We search 11 crystals that contain silicon for a minimum direct gap of 2.5 eV, within 0.2 eV, calculating one candidate at a time with HSE06@PBE in GPAW. The calculations use crystal structures that had already been relaxed with another method, PBE. The table below gives the mean atomic mass of each candidate, which is already known.

```
candidate    structure  mean atomic mass (u)
SiSnC2             R3m                 42.70
Hf2SiN4             Cc                 63.01
Si3GeO8             P3                 23.74
Si5GeC4            I-4                 26.11
SiSnSe4           Fmm2                 77.11
HfSi2GeO8         Pmmm                 36.27
LaTaSi2O8          I-4                 42.00
SiO2             P2_13                 20.03
SiO2          P4_12_12                 20.03
HfSi2PbN4O2         P1                 52.99
HfSi3GeSnN8         Pm                 40.44
```

Among crystals that contain silicon, a higher mean atomic mass has mostly gone together with a smaller minimum direct gap in earlier results. This trend, which we apply only within crystals that contain silicon, guides our choice. The first candidate is SiSnC2, whose minimum direct gap comes out at 3.1 eV. That is too high, so the next candidate should have a higher mean atomic mass: HfSi2PbN4O2, with 52.99 u, which gives 2.6 eV. We have therefore found the crystal in question and can stop here.